The task is to find which of 12 crystals of space group P6_3mc has a maximum zone-centre phonon frequency without LO shift of 780 cm⁻¹, within 20 cm⁻¹. The maximum zone-centre phonon frequency without LO shift is calculated for one candidate at a time with PET-MAD-S 1.6 in UPET. From previous calculations, the following values of the mean nearest-neighbour distance are known for the candidates.

```
candidate	mean nearest-neighbour distance (Å)
KSnBi	3.21
BeAgSb	2.47
Zn2SeS	2.37
NbMoCN	2.19
ZnPbSe2	2.59
ZnHgS2	2.39
NbTlSn2	3.05
HgS	2.57
NbTlSi2	2.59
VSbC2	2.03
NaMgP	2.66
LiCSN	1.48
```

Previous results for crystals of space group P6_3mc point to an opposing tendency, namely that a larger mean nearest-neighbour distance mostly accompanies a lower maximum zone-centre phonon frequency without LO shift. This informs the choice. First, ZnHgS2 was calculated, giving 322 cm⁻¹. The value lies below the target. The next calculation was for VSbC2, which has a smaller mean nearest-neighbour distance (2.03 Å), and the result was 632 cm⁻¹. The result falls short of the target. The next candidate is therefore LiCSN, whose mean nearest-neighbour distance is smaller at 1.48 Å. Its result was 2136 cm⁻¹. The search ends here without a match. On the results so far and the rule that guided the search, the wanted crystal should have a mean nearest-neighbour distance between 1.48 Å and 2.03 Å, yet none of the untried candidates falls in that range. The closest result was that of VSbC2, at 632 cm⁻¹.